The task is to find, among 11 crystals that contain phosphorus, one with a minimum direct gap of 1.321 eV within 0.060 eV. The minimum direct gap is calculated with HSE06 in the unnamed code, candidate by candidate. Before these calculations, all structures had been relaxed with PBEsol. Known mean atomic masses of the candidates:

```
candidate          mean atomic mass (u)
LiPSO (P3m1)                         21
In2AsP (R3m)                         84
Sr3P2 (P-3m1)                        65
Al2Ga4AsP5 (Pmm2)                    47
K4PI (R-3m)                          52
Al4SbAsP2 (R3m)                      46
Al2GaInP4 (R3m)                      45
Al3In2P5 (Imm2)                      47
Ba8P4H2O (I4/mmm)                    83
Al2AsP (R3m)                         40
Ga2AsP (R3m)                         61
```

Among crystals that contain phosphorus, a higher mean atomic mass has mostly gone with a smaller minimum direct gap in earlier results, and the choice follows this.

We start with Al2Ga4AsP5. Its minimum direct gap comes out as 2.235 eV.

Since the value is too high, we pick Sr3P2, whose mean atomic mass is higher at 65 u. The result is 1.810 eV.

The result is above the target, so the next candidate has a higher mean atomic mass. Ba8P4H2O, at 83 u, gives 1.238 eV.

With all three runs done, the search has not reached its target of 1.321 eV. The mean atomic mass sought should fall between 65 u and 83 u, as the results and the search rule indicate, but the untried candidates all lie outside that range. The closest value, 1.238 eV, belongs to Ba8P4H2O.